Here the question is which of 13 crystals of space group Pna2_1 gives a band gap of 4.870 eV. A deviation of 0.200 eV is allowed. The band gap is calculated candidate by candidate, using r2SCAN in the unnamed code.

Each candidate's mean nearest-neighbour distance comes from an earlier calculation. The table gathers these values.

```
candidate  mean nearest-neighbour distance (Å)
LiInS2                                  2.4489
Sc2O3                                   2.0108
ScAlN2                                  1.9332
LiGaO2                                  1.8744
InAgS2                                  2.4941
Ga2O3                                   1.8715
MgSiN2                                  1.8219
CdGeN2                                  1.9532
GaCuO2                                  1.8751
SiO2                                    1.6116
NaInS2                                  2.5337
LiInSe2                                 2.5641
ZnP2                                    2.2336
```

The choice is guided by earlier results. In crystals of space group Pna2_1, the mean nearest-neighbour distance and the band gap mostly move in opposite directions. A larger mean nearest-neighbour distance points to a smaller band gap.

1. Start with LiGaO2. The calculation gives 3.976 eV.
2. The value falls short. So the search moves to a smaller mean nearest-neighbour distance. Next is MgSiN2, with 1.8219 Å. It yields 4.757 eV.

The search ends here. This crystal is the one sought.